Searching crystals of three elements for a target transverse speed of sound

The question is which of 15 crystals of three elements has a transverse speed of sound of 2.01 km/s. A tolerance of 0.10 km/s is allowed. Each candidate is calculated one at a time with SevenNet-0 in SevenNet. From earlier calculations we have the following mean nearest-neighbour distances.

| candidate | mean nearest-neighbour distance (Å) |
|---|---|
| Zr3HfN4 (Pm-3m) | 2.2990 |
| SrMgO4 (P2_1/c) | 1.7579 |
| ScInSe2 (R3m) | 2.8619 |
| ScAlO3 (R3m) | 1.9259 |
| HfSi5N8 (Pm) | 1.7612 |
| Al2CuIr (P3m1) | 2.4934 |
| Sr4Bi2O (I4/mmm) | 2.8920 |
| Co2Ni3Cu3 (P4mm) | 2.4780 |
| Nb3VC4 (Pm-3m) | 2.2214 |
| MgMnS2 (R3m) | 2.4359 |
| ZnSiN2 (P-6m2) | 1.9676 |
| TaAlCo2 (P4/mmm) | 2.5623 |
| Ta3NbN4 (C2) | 2.2321 |
| ScNbO4 (Cmmm) | 2.0261 |
| Hf3AlC (Pm-3m) | 2.4295 |

For crystals of three elements, mean nearest-neighbour distances and transverse speeds of sound mostly move in opposite directions in earlier results. So a larger mean nearest-neighbour distance points to a lower transverse speed of sound. The choice follows this rule.

ScAlO3 is calculated first. Its transverse speed of sound is 4.86 km/s. Too high. The next candidate needs a larger mean nearest-neighbour distance. We take Sr4Bi2O, at 2.8920 Å. The result is 1.52 km/s. A straight line through the last two results puts the target at a mean nearest-neighbour distance of about 2.7503 Å. Among those left, ScInSe2 comes nearest, at 2.8619 Å. It gives 1.72 km/s. This is too low. So a crystal with a smaller mean nearest-neighbour distance comes next. That is TaAlCo2, with a mean nearest-neighbour distance of 2.5623 Å. It gives 1.88 km/s. The linear estimate from the last two results is a mean nearest-neighbour distance of about 2.3189 Å. The closest remaining candidate is Zr3HfN4, with 2.2990 Å. Its result is 3.41 km/s. The last two results define a straight line. It reaches the target at a mean nearest-neighbour distance of roughly 2.5399 Å. The nearest candidate left is Al2CuIr, at 2.4934 Å, which gives 1.96 km/s. Al2CuIr gives 1.96 km/s, which meets the target. The answer is Al2CuIr, after six runs.